Among 10 crystals of space group Pm, one with a formation energy within 0.10 eV/atom of -3.22 eV/atom is sought. Calculations with PBE in VASP 6.6.1 are run for one candidate at a time.

Already available for all candidates is the mean atomic mass, given in this table.

```
candidate	mean atomic mass (u)
Cd4TeSe2S	95.91
Hf2Ta3MnSb2	149.79
Hf4Te3SO20	51.74
Al3Ga3Co2Pt2	79.81
PdPtGe	124.71
Na2SbH2Br	41.61
NiOs3Sb3As5	114.11
HfMoO5	50.63
HfTi3O8	37.51
FeCo3Ni2P4	47.39
```

For crystals of space group Pm, earlier results suggest that the formation energy is mostly higher where the mean atomic mass is higher. Candidates are chosen with this in mind. Starting with Cd4TeSe2S, the calculation gives -0.56 eV/atom. That is too high, so a crystal with a lower mean atomic mass comes next: HfTi3O8, with 37.51 u. It gives -3.15 eV/atom. With this result, the search has found its crystal.